The question to be answered is at which biaxial strain in the (001) plane the minimum direct gap of NaF (rock salt) reaches 6.56 eV, within 0.01 eV. It is answered by calculations with PBEsol+D3(BJ) in GPAW. The settings at which a calculation may be performed are restricted to -1.6, -0.8, 0, +0.8 and +1.6 %.

A first run is made at -0.8 %, and a value of 6.49 eV is obtained. This is too low, and from a single run the direction of the next step cannot be known. A second run is therefore made at +0.8 %, giving 6.34 eV. From a linear estimate based on the last two results, the target should be reached near -1.55 %. The run is therefore made at -1.6 %, the closest setting available, and 6.56 eV is obtained. The result agrees with the target within the tolerance, so the search is stopped after three runs.

For reference, every run is summarized below in the order of execution.

```json
[
  {"strain (%)": -0.8, "minimum direct gap (eV)": 6.49},
  {"strain (%)": 0.8, "minimum direct gap (eV)": 6.34},
  {"strain (%)": -1.6, "minimum direct gap (eV)": 6.56}
]
```